I want to find the biaxial strain in the (001) plane at which Na2Li3F5 (I4/mmm) has a band gap of 6.39 eV, to within 0.04 eV. The runs use PBE in CP2K 2026.2. Runs are possible only at the following settings: -3, -1.5, 0, +1.5 and +3 %.

I start at −1.5 %, which gives 6.93 eV. Too high so far. Since a single run gives no direction, a second one follows at +1.5 %, with 6.56 eV. The straight line through the two latest points crosses the target at roughly +2.9 %. At +3 %, the nearest setting, the value is 6.39 eV. With this result inside the tolerance, the search is complete after three runs.